The search described below seeks the share of Sc replaced by Hf at which ScAl2 (cubic Laves) has a lattice parameter a of 7.4916 Å, within 0.0020 Å, with every run done with PBEsol in the unnamed code. Runs are available at 0, 6.25, 12.5 and 25 % and at no other settings, which means the setting in question can only be one of these.

The search begins at 0 %, where the result is 7.5272 Å. The first run sat at one end of the available settings, and its value came out too high. That left settings on one side only, so the search moved to 12.5 %, which gave 7.5090 Å. A linear estimate from the last two results places the target near 24.5 %. The closest setting available is 25 %, where the value is 7.4911 Å. The result is within the tolerance of the target, which concludes the search.